Target for this series: a volume per atom of 23.64 Å³ for In7Au4Sb (Amm2), within 0.02 Å³, by adjusting the strain along [010] under uniaxial stress. Calculations are done with PBEsol in VASP 6.6.1. It should be recorded that runs were possible at -3, -1.5, 0, +1.5 and +3 % and at no other settings.

Starting at -3 %, the calculation yielded 23.44 Å³.

The present result is too low, and because stretching a crystal usually gives it more volume, the appropriate side of the range is clear. The next run, at 0 %, returned 23.65 Å³.

The result agrees with the target of 23.64 Å³ within the tolerance, so no further runs are needed. The search took two runs.